## Finding the biaxial strain in the (0001) plane at which K5AuAsP (P6_3mc) reaches a target volume per atom

Target: a volume per atom of 30.93 Å³ ± 0.10 Å³ for K5AuAsP (P6_3mc). Runs with LDA in Quantum ESPRESSO vary the biaxial strain in the (0001) plane until the target is met. Runs are possible only at -1.2, 0, +1.2 and +2.4 %.

Starting at 0 %, the calculation returns 30.32 Å³.

Because stretching a crystal usually gives it more volume, a value that is too low calls for a step toward +2.4 %. That run yields 31.61 Å³.

By a straight line through the two latest runs, the target falls at about +1.1 %. The closest setting, +1.2 %, yields 30.96 Å³.

The result is close enough to the target of 30.93 Å³. The search stops here.